# Setting the pressure to reach a chosen volume per atom in Cu3Pt (Cu3Au type)

At which pressure does the volume per atom of Cu3Pt (Cu3Au type) come to 12.19 Å³? We accept results within 0.02 Å³. The calculations use PET-OMAD-S in UPET 0.3.1. The runs are limited to 0, 1.5, 3 and 4.5 GPa.

The first run is at 4.5 GPa. It gives 12.03 Å³. The result was too low, so the setting had to change. From physics, pressure lowers the volume per atom. This points to 1.5 GPa, which gave 12.23 Å³.

One of the runs at 1.5 GPa and 4.5 GPa is too high and one is too low. So we choose 3 GPa, between them. The result is 12.13 Å³. The search ends without a match. The target is 12.19 Å³. The results for 1.5 GPa and 3 GPa lie on either side of it, but neither is close enough. The best is 1.5 GPa, which gave 12.23 Å³. Linear interpolation puts the target at about 2.1 GPa.